Search over strain along [0001] under uniaxial stress for a target mean nearest-neighbour distance of ZrHfNbN3 (P3m1)

At which strain along [0001] under uniaxial stress does the mean nearest-neighbour distance of ZrHfNbN3 (P3m1) come to 2.224 Å, to within 0.001 Å? Calculations with PBEsol in VASP 6.6.1 are used to find out. Calculations are available only at the following settings: 0, +1.5, +3 and +4.5 %.

Run 1 at 0 % gives 2.220 Å. Given that the present value is too low and that stretching a crystal usually moves its atoms apart, the appropriate next setting is +3 %. It gives 2.229 Å. A linear estimate from the last two points puts the target near +1.3 %. The run at +1.5 %, the closest available setting, gives 2.224 Å. This is within the tolerance, and the search ends.

The runs described above are listed below in the order in which they were performed.

| strain (%) | mean nearest-neighbour distance (Å) |
|---|---|
| 0 | 2.220 |
| 3 | 2.229 |
| 1.5 | 2.224 |